Among 14 crystals of space group I2_12_12_1, I looked for one with a maximum zone-centre phonon frequency without LO shift of 340.3 cm⁻¹, within 6.0 cm⁻¹. I calculated the maximum zone-centre phonon frequency without LO shift with PBEsol in VASP, one candidate at a time. Here are the candidates with their volume per atom, as found in earlier calculations:

```
candidate  volume per atom (Å³)
AlGaSbAs                  25.70
AlGaBiAs                  26.92
AlAuSeS                   21.99
GaAgTeS                   24.97
InAgAsCl                  27.16
ZnSiBiSb                  28.61
CaSiAsP                   22.22
TiSeS                     25.51
ScAgTeS                   27.40
CdSiAsP                   22.30
AlAgSeS                   22.27
ZnSiSbP                   22.65
SiGe                      21.29
MgSiAsP                   21.98
```

In my earlier results for crystals of space group I2_12_12_1, those with a larger volume per atom mostly have a lower maximum zone-centre phonon frequency without LO shift. I used this to guide the choice, but only within crystals of space group I2_12_12_1. I calculated ZnSiSbP first. The result was 422.4 cm⁻¹. Since the result was too high, the next candidate needed a larger volume per atom. I chose TiSeS, with 25.51 Å³, and got 419.8 cm⁻¹. To bring the value down, I turned to a crystal with a larger volume per atom. That was ScAgTeS, at 27.40 Å³, which gave 336.4 cm⁻¹. Since this result is within the tolerance, I stopped here. This is the crystal the search was for.